# Searching crystals of space group P3m1 for a target mean nearest-neighbour distance

Target: a mean nearest-neighbour distance of 2.24 Å, tolerance 0.04 Å, among 17 crystals of space group P3m1. The calculations use MACE-MPA-0 in MACE and treat one candidate at a time.

The following list shows the mean atomic mass, known for all candidates.

```
candidate      mean atomic mass (u)
V7GeSnC7                      39.50
MgSiN2                        20.10
Ga3AsN2                       52.02
BaSrCaMgGe2O8                 40.18
GaB2As2P                      45.36
Ba2SrTi3O9                    43.32
SnPb3C4                       98.54
Al2CuRh2                      64.67
In2Cu2Ag2Au3                 129.26
TaVMoC3                       60.65
ZnPb2Te2S                    127.84
ScAlGaN3                      30.61
Ni4Pt3SiGe3                   96.91
Al3PN2                        23.32
ScAl2BN4                      20.72
Zn3SiSe                       60.64
Al2In4As3N3                   65.00
```

For crystals of space group P3m1, earlier results link a higher mean atomic mass to a larger mean nearest-neighbour distance in most cases. The search uses this to pick candidates.

For TaVMoC3, the first candidate, the calculation gives 2.14 Å. The result falls short of the target. We move to a higher mean atomic mass and pick Al2In4As3N3 (65.00 u), which gives 2.23 Å. The result matches the target of 2.24 Å within the tolerance. This is the crystal the search looks for.